This section describes a search for the biaxial strain in the (001) plane at which the calculated density of ZrHfN2 (P4mm) equals 10.21 g/cm³ within 0.03 g/cm³. All runs used PET-MAD-S 1.6 as implemented in UPET. Runs are available at -2, -1, 0, +1 and +2 % and at no other settings.

Starting at 0 %, we obtain 10.39 g/cm³. The value obtained so far is too high. Since stretching a crystal usually lowers its density, the next run was made at +1 %, which gives 10.22 g/cm³. As this falls within the tolerance, the search stops, having taken two runs in total.